At which biaxial strain in the (001) plane does Ba2ZrSnO6 (P4/mmm) have a mean nearest-neighbour distance of 2.2792 Å? Tolerance 0.0010 Å. Runs use MACE-MPA-0 in MACE 0.3.16. We can compute at -1.2, 0, +1.2 and +2.4 % and at no other settings.

First run at 0 %: 2.2723 Å. The result is too low. From physics, stretching a crystal usually moves its atoms apart. So the search goes to +2.4 %. It gives 2.2862 Å. A line through the last two points hits the target near +1.2 %. Closest option is +1.2 %. Got 2.2794 Å. The result is within the tolerance. The search is finished after three runs.